Finding the strain along [001] under uniaxial stress that gives Bi2SeO2 (I4/mmm) a chosen volume per atom

The aim here is to find the strain along [001] under uniaxial stress at which the volume per atom of Bi2SeO2 (I4/mmm) reaches 18.581 Å³, to within 0.020 Å³. This was done with calculations using PBE+D3(BJ) in CP2K 2026.2. The calculations were limited to the settings -4.5, -3, -1.5 and 0 %. Any answer therefore refers to one of these values rather than to a point in between.

A first run was made at -4.5 %, and the result is 18.422 Å³. It is known that stretching a crystal usually gives it more volume. As the result up to this point was too low, this pointed towards -3 %, which gave 18.575 Å³. This is within the tolerance, so the search ended here.